We want the strain along [001] under uniaxial stress at which GaAs (zinc blende) has a volume per atom of 22.110 Å³, to within 0.020 Å³, and we find it with PET-OMAD-S+D3(BJ) calculations in UPET. Results can be obtained for -1.5, 0, +1.5 and +3 % and nothing in between.

We start at 0 % and get 22.001 Å³.

Physics gives a clear hint here, since stretching a crystal usually gives it more volume. As the value so far is too low, the next step is +1.5 %, which yields 22.112 Å³.

That is close enough, and the search ends.